I sought the strain along [0001] under uniaxial stress at which the uniaxial stress of Si3Ge3N8 (P-6) reaches 8.40 GPa within 0.80 GPa, using PBE calculations in GPAW. Calculations can be carried out only at the following settings: -2, -1, +1 and +2 %.

I began at +1 % and obtained 4.04 GPa. Given that more stretching needs more tensile stress, and that the value so far was too low, the appropriate next setting was +2 %. At this setting I found 7.85 GPa. The result agrees with the target within the tolerance, and the search was complete after two runs.